The aim is to find the biaxial strain in the (001) plane at which Zr2NbO6 (Immm) has a volume per atom of 10.694 Å³, to within 0.020 Å³. Calculations use PBE in VASP. The available runs cover -2.4, -1.6, -0.8 and 0 % and no other settings.

The first run, at 0 %, gives 10.926 Å³. The current result is too high, and stretching a crystal usually gives it more volume. The search accordingly continues with -0.8 % and obtains 10.836 Å³. The straight line through the last two results meets the target at roughly -2.06 %. Running at the nearest setting, -2.4 %, gives 10.651 Å³. The results at -2.4 % and -0.8 % bracket the target. A run at -1.6 %, between the two, yields 10.745 Å³. Neither -2.4 % nor -1.6 % meets the tolerance, although the target of 10.694 Å³ lies between their results and the two settings are neighbours. The closest result is 10.651 Å³, from -2.4 %. Drawing a straight line between both results gives about -2.03 % for the target.